The question is which of 17 films that contain molybdenum has a density of states near the Fermi level of 0.23 states/eV per atom, within 0.04 states/eV per atom. The density of states near the Fermi level is calculated for one candidate at a time with r2SCAN in the unnamed code.

Earlier calculations give the mean nearest-neighbour distance of each candidate, as listed below.

```
candidate,crystal structure,film,mean nearest-neighbour distance (Å)
NbMo5(100),P2/m,11.0 Å,2.6083
WMoSi4(100),Cmmm,9.0 Å,2.5242
MoGeO2(11-20),R-3m,5.6 Å,2.0260
Ti3Ta2Mo5(010),–,"12 Å, Ta at the surface",2.6804
TiMo(010),–,"12 Å, Ti at the surface",2.6803
W3Mo(010),Cmmm,9.0 Å,2.6726
NbW2Mo3(100),C2/m,19.0 Å,2.6929
Ti2Mo2CN(100),I-4m2,4.2 Å,2.0153
ZrMoN2(11-20),P-6m2,7.4 Å,2.1048
MoB4(110),Immm,10.1 Å,1.8296
V6Mo(11-20),R-3,11.1 Å,2.4832
TiMoC2(11-20),P-6m2,3.6 Å,1.9870
NaMoO2(11-20),R-3m,4.2 Å,2.1066
VMo4Si2Ge(101),I4/mcm,6.5 Å,2.5265
TaWMo2(010),Cmm2,6.8 Å,2.7105
MoN(11-20),P6_3/mmc,7.1 Å,2.0968
MoAs2(010),C2/m,9.8 Å,2.5410
```

In earlier results for films that contain molybdenum, the density of states near the Fermi level is mostly higher where the mean nearest-neighbour distance is larger. This is used to choose the next candidate. The search opens with TiMo(010), which gives 1.16 states/eV per atom. The value lies above the target, so the search turns to a smaller mean nearest-neighbour distance and takes MoB4(110), at 1.8296 Å. This gives 0.23 states/eV per atom. Its value matches the target of 0.23 states/eV per atom within the tolerance, so the search ends here.